Finding the pressure that gives Cs2LiLaCl6 (Fm-3m) the wanted density

This page tracks a search: what pressure brings the density of Cs2LiLaCl6 (Fm-3m) to 3.68 g/cm³, to within 0.03 g/cm³? The calculations use PBE in Quantum ESPRESSO. The workflow accepts only 0, 1, 2, 3 and 4 GPa as settings, so the answer has to come from this list.

The first run, at 0 GPa, gives 3.25 g/cm³. So far the result is too low. We know that pressure raises the density, so the next run uses 2 GPa and gives 3.54 g/cm³.

A straight line through the last two points meets the target at roughly 3.0 GPa. At 3 GPa, the nearest setting, we get 3.66 g/cm³. That is within the tolerance, so no further runs are needed.